Pressure required for a target minimum direct gap in Ga3In2As3P2 (Imm2)

The question here is at which pressure the minimum direct gap of Ga3In2As3P2 (Imm2) reaches 0.902 eV, within 0.020 eV. Calculations with r2SCAN in VASP 6.6.1 are used to answer it. All calculations used structures that had been relaxed beforehand with PBEsol. The available settings are limited to 0, 1, 2 and 4 GPa, and no runs are possible between or beyond them.

The search begins at 0 GPa. The result is 0.779 eV.

The starting setting sat at the edge of what is available, and the value it produced is too low. That leaves only settings on one side. Running 1 GPa next gives 0.866 eV.

Going the same way, further than before, the run at 2 GPa gives 0.945 eV.

Since 1 GPa and 2 GPa are adjacent settings and their results enclose 0.902 eV without meeting the tolerance, no setting satisfies the search. The nearest result, 0.866 eV, belongs to 1 GPa. Linear interpolation between the two results suggests about 1.5 GPa for 0.902 eV.

The table below lists every run described above, in the order in which they were carried out.

```
pressure (GPa)  minimum direct gap (eV)
0                                 0.779
1                                 0.866
2                                 0.945
```